For NbP2 (C2/m), the thickness of a film with (100) faces required for a surface energy of 2.430 J/m² within 0.003 J/m² is located by successive PBEsol runs in VASP. Calculations are available only at the following settings: 3.9, 7.7, 11.6 and 15.4 Å.

The first setting, 3.9 Å, yields 2.314 J/m².

An extreme setting was tried first. Its result was too low, which leaves only the settings on one side of it. Of these, 7.7 Å is run next and gives 2.409 J/m².

Since the previous step was too small, the next setting is 11.6 Å, with 2.431 J/m².

As this is within tolerance of the target value, no further runs are needed.